### Finding the right strain along [100] under uniaxial stress for a target volume per atom in ZrHfSiGeO8 (I-4)

My question here is simple: what strain along [100] under uniaxial stress brings the volume per atom of ZrHfSiGeO8 (I-4) to 10.405 Å³, give or take 0.004 Å³? To find out, I ran PBE calculations in VASP. I could only run the calculations at 0, +0.75, +1.5 and +2.25 %, so the answer has to come from those settings.

The first calculation, at 0 %, comes out at 10.322 Å³. So far the value was too low. It is well established that stretching a crystal usually gives it more volume, so the next setting to try was +1.5 %, and it gave 10.376 Å³. The linear estimate from the last two runs is about +2.31 %. The nearest setting I can use is +2.25 %, which gives 10.404 Å³. That result lies within the tolerance, so three runs were all it took.